### Search for the biaxial strain in the (10-10) plane that gives Si4SnC5 (R3m) a target volume per atom

The search concerns Si4SnC5 (R3m): which biaxial strain in the (10-10) plane gives a volume per atom of 11.457 Å³, within 0.030 Å³? It is carried out with GFN1-xTB in tblite. Only the settings -1, 0, +1 and +2 % can be used for runs.

First, 0 % is tried, giving 11.632 Å³. So far the result is too high. It is known that stretching a crystal usually gives it more volume. The next setting was therefore -1 %, which gave 11.464 Å³. The target is reached within the tolerance, and the search is stopped.